Finding the share of S replaced by Se that gives CdS (zinc blende) a chosen density

This section looks for the share of S replaced by Se at which CdS (zinc blende) has a density of 5.167 g/cm³. A deviation of 0.040 g/cm³ is allowed. The calculations use PET-OMat-S in UPET 0.3.1. The set of possible settings is 0, 25, 50, 75 and 100 %, and no others can be run.

A first run is made at 0 %. It gives 4.588 g/cm³.
The first result, taken at the outermost setting, was under the target. The search can only move one way from there, so 50 % followed, giving 4.984 g/cm³.
A linear estimate from the last two runs puts the target near 73 %. The closest setting I can use is 75 %. The result there is 5.157 g/cm³.
The result matches 5.167 g/cm³ within the tolerance. So the search stops after three runs.